# Finding the biaxial strain in the (001) plane that gives MgCdHF3 (Cmcm) a target mean nearest-neighbour distance

This search asks at which biaxial strain in the (001) plane the mean nearest-neighbour distance of MgCdHF3 (Cmcm) reaches 1.938 Å, within 0.001 Å. PET-OMat-S calculations in UPET answer it. The data set contains runs at 0, +0.5, +1 and +1.5 % only.

Starting at 0 %, the calculation gives 1.925 Å. Because the value is too low and stretching a crystal usually moves its atoms apart, the search chooses +1 % next. That run returns 1.933 Å. A linear estimate from the last two runs puts the target near +1.62 %. We run at +1.5 %, the closest setting available, and obtain 1.938 Å. With this result inside the tolerance, the search is complete.